We determine the biaxial strain in the (10-10) plane for which the volume per atom of Al2GaInO6 (R3) comes to 9.67 Å³, within 0.02 Å³, by a sequence of calculations with PBEsol in Quantum ESPRESSO. At settings other than -3.6, -2.4, -1.2 and 0 %, no runs could be done.

Starting at 0 %, one obtains 9.80 Å³. The current result is too high, and stretching a crystal usually gives it more volume. This fixes the side on which the next setting is chosen. At −2.4 % the calculation gives 9.52 Å³. By a linear estimate based on the last two runs, the target lies at about −1.1 %. The next run is therefore at −1.2 %, with the result 9.66 Å³. This result is close enough to the target of 9.67 Å³, so the search stops here, after three runs in total.